Target: a density of 8.575 g/cm³ for ZrHf2NbO8 (Pmm2), within 0.006 g/cm³. To get there, the strain along [100] under uniaxial stress is changed and each run is calculated in UPET 0.3.1 with PET-OMAD-S. The available settings are -1, 0, +1 and +2 %, and no others can be run.

Run 1, at 0 %, yields 8.586 g/cm³. Stretching a crystal usually lowers its density. With the value too high, that points to +2 % as the next setting. Result: 8.526 g/cm³. Between 0 % and +2 % the value must cross the target. At +1 % the result is 8.557 g/cm³. Neither 0 % nor +1 % comes within the tolerance, though 8.575 g/cm³ lies between their results and no setting lies between them. Nearest: 0 %, with 8.586 g/cm³. Drawing a straight line between the results gives about +0.4 %.